Matching a target volume per atom within crystals that contain oxygen

From 14 crystals that contain oxygen, find one with a volume per atom of 12.72 Å³, to within 0.30 Å³. Candidates are calculated singly with r2SCAN+D3(BJ)-ATM in the unnamed plane-wave code.

Each candidate's mean atomic mass is listed here:

```
candidate,mean atomic mass (u)
LaAgO2 (P6_3/mmc),70
HgO (P3_221),108
MgSnO3 (R-3),38
ZnO (rock salt),41
K2TaNbO6 (Fm-3m),45
Bi2SeO6 (Ccce),66
Ba2ZrO4 (I4/mmm),61
MgSiO3 (C2/m),20
ZnAlNO (Pmc2_1),31
Sr2ZrTiO6 (I4/m),41
LiTaTeO6 (Imma),46
BaCaHf2O6 (I-42m),63
BaZrO3 (I4/mcm),55
SiO2 (rutile),20
```

To choose the next candidate, use the trend seen earlier for crystals that contain oxygen: those with a higher mean atomic mass mostly have a larger volume per atom.

1. For LaAgO2, the first candidate, the calculation gives 19.30 Å³.
2. Above the target: a lower mean atomic mass is needed, and MgSiO3, at 20 u, gives 9.89 Å³.
3. From the last two results, a linear estimate points to a mean atomic mass of about 35 u. Of the remaining crystals, MgSnO3, at 38 u, is nearest. It gives 11.20 Å³.
4. By a linear estimate from the last two results, the target lies at a mean atomic mass near 59 u. Closest among the rest is Ba2ZrO4, at 61 u, which gives 16.82 Å³.
5. Drawing a straight line through the last two results gives a mean atomic mass of about 44 u for the target. Next, then, is K2TaNbO6 (45 u), with 12.67 Å³.

The search therefore ends here, after five runs, with the crystal that reaches 12.72 Å³.